### Band gap across crystals that contain gallium: finding a match to the target

Among 16 crystals that contain gallium, I looked for one with a band gap of 4.38 eV (within 0.10 eV), calculating the candidates one after another with PBE in VASP.

Earlier calculations already give the volume per atom for every candidate, as listed here:

| candidate | structure | volume per atom (Å³) |
|---|---|---|
| Al2Ga3As5 | I-4m2 | 23.68 |
| Hf3Ga2W3 | R32 | 17.75 |
| AlGaIn4N6 | Cm | 14.29 |
| Zr2GaNi8Ag | R3m | 13.23 |
| Al3Ga2Sb3As2 | Cm | 27.44 |
| AlGa2BN4 | Cm | 9.94 |
| Ga2Cd3SnO8 | Cm | 13.38 |
| YGa3B4O12 | R32 | 9.94 |
| Ga6BiSb5 | P-4m2 | 30.57 |
| Ga3BAs4 | R3m | 21.27 |
| Ga3AsP2 | P3m1 | 21.77 |
| Ga3InSb3P | R3m | 29.05 |
| AlGa5As5N | Pm | 21.18 |
| Ga6AgAu | R-3m | 19.50 |
| Ga2CdO4 | spinel | 11.98 |
| Al6GaP7 | R3m | 20.86 |

For crystals that contain gallium, earlier results show that the band gap is mostly smaller where the volume per atom is larger, so the search follows that trend.

First up is Ga6AgAu, with a result of 0.00 eV. The value falls short, so the next choice is YGa3B4O12, whose volume per atom of 9.94 Å³ is smaller. Its result is 4.40 eV. This is the one we were after, which ends the search after two runs.